### Finding the biaxial strain in the (0001) plane at which AlCuO2 (R-3m) reaches a set lattice thermal conductivity at 300 K

At which biaxial strain in the (0001) plane does the lattice thermal conductivity at 300 K of AlCuO2 (R-3m) reach 65.6 W/(m K), within 0.7 W/(m K)? PBEsol calculations in VASP answer this. Calculations are available only at -0.5, 0, +0.5 and +1 %.

A first calculation at 0 % returns 60.6 W/(m K).

Below the target, and with one run the way to go is unclear. The run at -0.5 % gives 65.3 W/(m K).

This is within the tolerance, so the search ends.